Finding a crystal with a chosen minimum direct gap among crystals that contain arsenic

Which of 10 crystals that contain arsenic has a minimum direct gap of 2.357 eV, within 0.100 eV? To answer this, candidates are calculated one after another with PBEsol in CP2K 2026.2.

The formation energy of each candidate is known from earlier calculations and is listed in the table below.

```
candidate            formation energy (eV/atom)
Al4AsP3 (P-43m)                          -0.517
Hg2As3I (C2/c)                           -0.134
Al5GaAs6 (P3m1)                          -0.400
NbAsO5 (P4/nmm)                          -1.801
Tl3AsSe3 (R3m)                           -0.253
PbAs2O6 (P-31m)                          -1.253
Al2AsP (Pmn2_1)                          -0.472
Al2GaInSbAs3 (Amm2)                      -0.260
KAsCO (R3m)                              -0.398
ScGaAsP (R3m)                            -0.577
```

Among crystals that contain arsenic, a higher formation energy has mostly come with a smaller minimum direct gap in earlier results. The search used this to decide which candidate to try.

For the first candidate, Tl3AsSe3, the result is 0.217 eV. This is too low, so a crystal with a lower formation energy is next: PbAs2O6, whose formation energy is -1.253 eV/atom. It gives 2.366 eV. The search stopped here, since this crystal gives the required value within the tolerance.